**Zn6Te5Se (P3m1): finding the strain along [1-100] under uniaxial stress that gives the wanted transverse strain**

I looked for the strain along [1-100] under uniaxial stress that gives Zn6Te5Se (P3m1) a transverse strain of -0.3 %, allowing 0.1 % either way. The calculations use PET-OMAD-S+D3(BJ) in UPET 0.3.1. The available runs cover -2, -1, +1 and +2 % and nothing in between.

At +2 % the result is -0.6 %. At this point the value was too low, and it is known that a crystal that is stretched in one direction usually shrinks across it. Following that, I tried +1 %, which gave -0.3 %. At +1 % I get -0.3 %, which meets the target of -0.3 %. In total I made two runs.